Tuning the mean nearest-neighbour distance of KNiF3 (cubic perovskite) by biaxial strain in the (001) plane

Aim: find the biaxial strain in the (001) plane at which KNiF3 (cubic perovskite) has a mean nearest-neighbour distance of 2.1803 Å (tolerance 0.0009 Å). Method: CHGNet 0.3.0+D3(BJ), run in the chgnet package. We are restricted to -0.8, 0, +0.8 and +1.6 %. Any other setting cannot be run.

Starting at +0.8 % gives 2.1831 Å. The result is too high, and stretching a crystal usually moves its atoms apart. Moved to -0.8 % accordingly, which gives 2.1696 Å. With the target between the values at -0.8 % and +0.8 %, the next run is at 0 %. That gives 2.1806 Å. Inside the tolerance, so search finished. Total: three runs.

The table below gives every run, in the order carried out.

```
strain (%),mean nearest-neighbour distance (Å)
0.8,2.1831
-0.8,2.1696
0,2.1806
```